### Searching crystals that contain hafnium for a target entropy at 298 K

Among 11 crystals that contain hafnium, one with an entropy at 298 K of 39.01 J/(K·mol of atoms) is sought, within 1.00 J/(K·mol of atoms). The candidates are calculated one by one with PBEsol in Quantum ESPRESSO 7.5.

For every candidate, the mean atomic mass is already available. The list follows.

| candidate | structure | mean atomic mass (u) |
|---|---|---|
| ZrHfC2 | P4/mmm | 73.4 |
| ZrHf3N4 | P4/mmm | 85.3 |
| HfB2 | P6/mmm | 66.7 |
| HfNiSi | half-Heusler | 88.4 |
| HfInCu2 | Heusler | 105.1 |
| HfZn3 | Cu3Au type | 93.7 |
| HfAlCu2 | Heusler | 83.1 |
| HfNbB4 | Pmmm | 52.4 |
| HfNbC2 | P4/mmm | 73.9 |
| HfO2 | P2_1/c | 70.2 |
| Hf2CN | P4/mmm | 95.7 |

Candidates are chosen with one trend in mind. In earlier results for crystals that contain hafnium, those with a higher mean atomic mass mostly show a higher entropy at 298 K.

The first crystal tried is ZrHf3N4, with an entropy at 298 K of 21.32 J/(K·mol of atoms). The value is too low. The next crystal, HfInCu2, has a higher mean atomic mass of 105.1 u. The result is 38.77 J/(K·mol of atoms). The result is within the tolerance of the target. This crystal is the answer, found after two runs.